This memo tracks a search: for ZnSe (zinc blende), what biaxial strain in the (001) plane brings the phonon-limited hole mobility at 300 K to 103.8 cm²/(V s) within 1.0 cm²/(V s)? Each run uses PBEsol in Quantum ESPRESSO 7.5. Mobilities combine HSE06 bands (VASP) with GGA electron–phonon couplings (Quantum ESPRESSO). The settings available for runs are 0, +0.75, +1.5 and +2.25 %, and only those.

The first run, at 0 %, gives 76.8 cm²/(V s). Too low at the very first setting, which was already at the edge of the range. So the search can only continue on one side, and +1.5 % is the next stop. It returns 91.8 cm²/(V s).

A linear estimate from the last two points puts the target near +2.70 %, so we run the closest setting, +2.25 %, and get 103.4 cm²/(V s). This one is within tolerance. +2.25 % gives 103.4 cm²/(V s) against a target of 103.8 cm²/(V s), found in three runs.